Here we look for the pressure at which the mean nearest-neighbour distance of AuBi3 (P4/mmm) equals 2.8206 Å, within 0.0020 Å, based on PBEsol calculations in VASP 6.6.1. Runs are available only at the following settings: 0, 1, 2, 3 and 4 GPa.

The search starts at 0 GPa, which gives 2.8568 Å. Going to 2 GPa is the natural next step, because the value is too high and pressure usually brings the atoms closer together. The run at 2 GPa gives 2.8378 Å. From a straight line through the two latest results, the target should be reached at roughly 3.8 GPa. At 4 GPa, the nearest setting available, the result is 2.8211 Å. This result is close enough to the target of 2.8206 Å, and the search stops after three runs.

For reference, here are all the runs described above, in the order they were carried out.

```
pressure (GPa)  mean nearest-neighbour distance (Å)
0                                            2.8568
2                                            2.8378
4                                            2.8211
```